At which share of Ge replaced by Si does the lattice parameter a of Ge (diamond) come to 5.4062 Å within 0.0100 Å? This was determined from a series of LDA calculations performed with GPAW. Runs are available at 0, 37.5, 62.5, 87.5 and 100 % and at no other settings.

The initial setting of 0 % results in 5.6328 Å. Since the first run was made at an extreme setting and the value obtained was too high, the remaining settings all lie on one side. Of these, 37.5 % is the next, and it gives 5.5412 Å. From the last two runs, a linear estimate puts the target at approximately 93 %. At 87.5 %, the closest available setting, the value is 5.4318 Å. A linear estimate based on the last two points places the target near 99 %. We therefore ran at 100 %, the closest setting available, and obtained 5.4063 Å. This meets the target within the tolerance, and the search is therefore complete.

The runs discussed in this section are tabulated below in order of execution.

```
share replaced (%)   a (Å)
0                   5.6328
37.5                5.5412
87.5                5.4318
100                 5.4063
```